### Finding a target mean nearest-neighbour distance among crystals that contain sulfur

Which of 10 crystals that contain sulfur has a mean nearest-neighbour distance of 2.3050 Å, within 0.0200 Å? The mean nearest-neighbour distance is calculated for one candidate at a time with MACE-MPA-0 in MACE. Known values of mean atomic mass for the candidates:

| candidate | mean atomic mass (u) |
|---|---|
| In3Te2S (P-3m1) | 105 |
| Ag3Bi2PS6 (P-3m1) | 80 |
| MnSO4 (Cmcm) | 25 |
| ScCuS2 (P3m1) | 43 |
| MgCu4S5 (R3m) | 44 |
| ZnPb2Te2S (P3m1) | 128 |
| SrSnS2 (Pmm2) | 68 |
| Mg6TeSeS4 (R3) | 40 |
| Mg3Sn3Se2S4 (P2/m) | 60 |
| SrVS3 (P6_3/mmc) | 47 |

Within crystals that contain sulfur, the mean nearest-neighbour distance is mostly larger where the mean atomic mass is higher. Earlier results show this trend. It guides which candidate comes next. ZnPb2Te2S is calculated first. It gives 2.8083 Å. The result is above the target. The next candidate should have a lower mean atomic mass. Ag3Bi2PS6, at 80 u, gives 2.7422 Å. Too high. MgCu4S5 is chosen next for its lower mean atomic mass of 44 u. The result is 2.2920 Å. This crystal is the one sought. The search ends.